To find the biaxial strain in the (001) plane that brings the in-plane stress of GaInAsP (Pmm2) to −0.6 GPa within 0.1 GPa, runs with WC in GPAW 26.7.0 are made at several settings. Runs could be performed at -1, -0.5, +0.5 and +1 % and at no other settings.

At +0.5 %, the first run yields 0.5 GPa.

Here the value was too high, and more stretching needs more tensile stress. The next setting chosen on that basis was −1 %, giving −1.0 GPa.

By a linear estimate from the last two runs, the target lies at about −0.60 %. At −0.5 %, the nearest setting available, the value is −0.5 GPa.

Since this is within the tolerance of the target value, the search was complete after three runs.